**A search for density among crystals of four elements**

Which of 10 crystals of four elements has a density of 2.6 g/cm³, within 0.2 g/cm³? The density is calculated with PBE in VASP, one candidate at a time.

For every candidate, the mean atomic mass is known in advance, as the table shows.

```json
[
  {"candidate": "YAuC2N2 (P-1)", "mean atomic mass (u)": 56},
  {"candidate": "Al3SiNO (P2/m)", "mean atomic mass (u)": 23},
  {"candidate": "InCdS2O (P4/mmm)", "mean atomic mass (u)": 61},
  {"candidate": "Sc2InSbAs2 (P6/mmm)", "mean atomic mass (u)": 79},
  {"candidate": "Al4BSbP2 (P3m1)", "mean atomic mass (u)": 38},
  {"candidate": "GaIn3Sb2N2 (P-4m2)", "mean atomic mass (u)": 86},
  {"candidate": "WSiSN2 (P4/mmm)", "mean atomic mass (u)": 54},
  {"candidate": "Rb2KWF6 (Fm-3m)", "mean atomic mass (u)": 51},
  {"candidate": "MgBe2SeS2 (P4/mmm)", "mean atomic mass (u)": 31},
  {"candidate": "KNaHCl (Pmmn)", "mean atomic mass (u)": 25}
]
```

Earlier results for crystals of four elements show that those with a higher mean atomic mass mostly have a higher density, which helps guide the choice.

For the first candidate, WSiSN2, the calculated density is 7.8 g/cm³. The result is above the target. Moving to a lower mean atomic mass, we try Al3SiNO (23 u), which gives 2.6 g/cm³. This is the crystal we were looking for, found after two runs.